The runs below seek the pressure at which AlFeO3 (R32) has a volume per atom of 8.93 Å³, within 0.01 Å³. All of them were carried out with PBEsol in VASP. Runs can be carried out at 0, 2, 4 and 6 GPa and at no other settings.

The initial run is made at 0 GPa and gives 9.18 Å³. The value so far was too high, and since pressure lowers the volume per atom, the search moved to 2 GPa, which gave 9.09 Å³. A linear estimate from the last two runs places the target near 5.6 GPa, so the next run is made at the nearest available setting, 6 GPa. It yields 8.93 Å³. With this the search was complete, since the result is within the tolerance.